I looked for a crystal among 13 crystals with the rock-salt structure with a volume per atom of 23.140 Å³ within 0.600 Å³, calculating one candidate at a time with HSE06 in the unnamed plane-wave code. For every candidate, the mean atomic mass is known in advance:

```
candidate  mean atomic mass (u)
ZnSe                         72
TaB                          96
GaTe                         99
CdSe                         96
GaSe                         74
CdO                          64
SnSb                        120
YN                           51
NiSe                         69
AlSe                         53
PbTe                        167
GaAs                         72
ZrC                          52
```

The choice of candidates rests on earlier results for crystals with the rock-salt structure: those with a higher mean atomic mass mostly have a larger volume per atom. The first candidate is AlSe, with a volume per atom of 19.871 Å³. Since the value is too low, the next choice is ZnSe, whose mean atomic mass is higher at 72 u. The result is 18.948 Å³. Contrary to expectation from mean atomic mass, the result for ZnSe lies further from the target. The search continues with another candidate. Since the value is too low, the next choice is CdSe, whose mean atomic mass is higher at 96 u. The result is 22.984 Å³. That meets the target of 23.140 Å³, and the search stops after three runs.